The biaxial strain in the (0001) plane needed for a given in-plane stress of BiSbTeSe2 (R3m)

To find the biaxial strain in the (0001) plane at which BiSbTeSe2 (R3m) has an in-plane stress of -1.1 GPa within 0.1 GPa, runs at several settings are calculated with LDA in CP2K. Calculations are available only at -1.5, -0.75, +0.75 and +1.5 %.

The calculation at +1.5 %, the first in the series, gives 1.2 GPa.
The value found up to this point is too high. More stretching needs more tensile stress, so the search moves to -0.75 %, where the result is -0.7 GPa.
A linear estimate from the two latest runs gives about -1.22 %. Running at -1.5 %, the closest available setting, yields -1.4 GPa.
No available setting meets the target of -1.1 GPa. Its value lies between the results for the neighbouring settings -1.5 % and -0.75 %, but both miss the tolerance. The nearest is -1.5 %, at -1.4 GPa, and a linear interpolation places the target at about -1.18 %.